Finding the strain along [100] under uniaxial stress that gives W2Mo2Te5S3 (Pm) a desired uniaxial stress

At which strain along [100] under uniaxial stress does the uniaxial stress of W2Mo2Te5S3 (Pm) come to -2.300 GPa, within 0.200 GPa? We settle this by calculations with r2SCAN+D3(BJ) in VASP. Calculations are available only at the following settings: -1.5, -0.75, +0.75 and +1.5 %.

The first run, at +0.75 %, gives 1.103 GPa. The value so far is too high. Since more stretching needs more tensile stress, the next setting to try is -0.75 %, which gives -1.149 GPa. Drawing a straight line through the two most recent results, the target lies at roughly -1.52 %. At the nearest setting, -1.5 %, the result is -2.341 GPa. The result lies within the tolerance of the target value, so no further runs are needed.

The following table gathers the runs described in this section, arranged in the order in which they were performed.

| strain (%) | uniaxial stress (GPa) |
|---|---|
| 0.75 | 1.103 |
| -0.75 | -1.149 |
| -1.5 | -2.341 |